**Screening crystals of space group R-3 by volume per atom**

We look for a crystal among 11 crystals of space group R-3 with a volume per atom of 18.7 Å³. A result within 0.5 Å³ counts. Each candidate is calculated on its own with r2SCAN in VASP. The following table lists the mean atomic mass of the candidates, which is already known.

```
candidate    mean atomic mass (u)
BaSbO3                      61.42
RbSn2Sb3O12                 48.90
InTlB2O6                    43.68
ScFeBi2O6                   61.48
W3SeO12                     51.40
CuAu5Sn6                   146.72
RbSn2P3O12                  33.77
ScCu3Se3                    67.50
SnPbB2O6                    44.35
TiNiO3                      30.91
La3Rh2                     124.51
```

The choice was guided by earlier results for crystals of space group R-3. In that group, those with a higher mean atomic mass mostly have a larger volume per atom. For InTlB2O6, the first candidate, we get 11.0 Å³. The result is below the target. The next candidate should have a higher mean atomic mass. We choose La3Rh2, at 124.51 u. It gives 26.5 Å³. This is too high. So we pick a crystal with a lower mean atomic mass: ScCu3Se3, with 67.50 u. It gives 18.5 Å³. This is within the tolerance. So this crystal is the one, found after three runs.